Selection of a crystal by effective electron mass from crystals that contain tin

This search looked for a crystal among 11 crystals that contain tin whose effective electron mass came to 0.33 mₑ within 0.01 mₑ, calculating each candidate in turn with PBE in VASP 6.6.1.

The following table gives the band gap of the candidates, as found in earlier calculations.

```
candidate      structure  band gap (eV)
KSn2BiO6            Pmm2           0.96
Ag2SnCl6          P4/mnc           1.25
HfSn2Pb3O9          Cmmm           2.32
MgAl4SnO8          F-43m           1.64
GeSnO4              Pmmm           0.41
HfSiGeSnO8          Pmmm           1.25
SrHfSnPbO6          Pmmm           3.23
Cs2SnPbBr3Cl3         Pm           1.43
Hf2SiSnO8           Imm2           2.38
MgSnP2             I-42d           1.19
Sn2Pb4P2O13         Imm2           0.85
```

In earlier results for crystals that contain tin, those with a larger band gap had mostly shown a larger effective electron mass. The candidates were selected on this basis.

The search started with MgSnP2, for which the result was 0.13 mₑ. This was too low, so a crystal with a larger band gap came next: Cs2SnPbBr3Cl3, with 1.43 eV. It gave 0.22 mₑ. A linear estimate through the last two results suggested a band gap near 1.72 eV. The nearest remaining candidate, MgAl4SnO8 at 1.64 eV, yielded 2.72 mₑ. After three runs, the search was closed with no crystal found. The guiding rule and the earlier results placed the band gap of the wanted crystal between 1.43 eV and 1.64 eV. No candidate left to try lay in this interval. The nearest value obtained was 0.22 mₑ, for Cs2SnPbBr3Cl3.